## Finding the share of Ni replaced by Pd that gives FeNiB2 (Pmn2_1) a chosen lattice parameter b

At which share of Ni replaced by Pd does the lattice parameter b of FeNiB2 (Pmn2_1) reach 5.68 Å, within 0.02 Å? This section answers the question with revPBE calculations in the unnamed plane-wave code. Calculations are available at 0, 25, 75 and 100 % and at no other settings.

We start at 75 %. This gives 5.57 Å. The value is below the target. With only one run, the direction is not yet known, so we try 0 % next, which gives 5.23 Å. The last two runs define a straight line, which crosses the target at about 99 %. At 100 %, the nearest available setting, the result is 5.67 Å. Since this is close enough to 5.68 Å, the search is complete.